Finding the strain along [11-20] under uniaxial stress that gives In2Se3 (P-3m1) a set uniaxial stress

We want the strain along [11-20] under uniaxial stress at which the uniaxial stress of In2Se3 (P-3m1) reaches -0.76 GPa, within 0.10 GPa. r2SCAN+D3(BJ) calculations in the unnamed plane-wave code answer this. We can run the calculation only at -1.6, -0.8, +0.8 and +1.6 %.

The search starts at +0.8 %, with a result of 0.66 GPa. Here more stretching needs more tensile stress. Our result is too high, so -1.6 % is the sensible next step. It yields -1.43 GPa. A straight line through the last two runs reaches the target at about -0.83 %. The nearest available setting is -0.8 %. It gives -0.70 GPa. We are within the tolerance now, and the search stops after three runs.